A mean nearest-neighbour distance of 2.2048 Å, within 0.0300 Å, is sought among 10 crystals of space group R3m, calculating the candidates one by one with SevenNet-l3i5 in SevenNet. Each candidate's mean atomic mass, known beforehand, is given below.

```
candidate    mean atomic mass (u)
Ag2Sn2C3                     69.9
Al2GaInSb4                   90.7
Hf5AlSiC3                    98.4
GaAlSb2                      85.1
GaInFeO4                     43.5
Ga2BiP                       94.8
TiTaCN                       63.7
Mg2Zn2CdO5                   37.2
Ta5NbFe7                    106.8
Mg2Zn2HgTe5                 101.8
```

Among crystals of space group R3m, a higher mean atomic mass has mostly come with a larger mean nearest-neighbour distance in earlier results, which guides the selection.

Starting with TiTaCN, the result is 2.1690 Å. Since the result is too low, Ag2Sn2C3 is taken next, with its higher mean atomic mass of 69.9 u. It gives 2.1892 Å. The result for Ag2Sn2C3, 2.1892 Å, lies within the tolerance, and the search ends after two runs.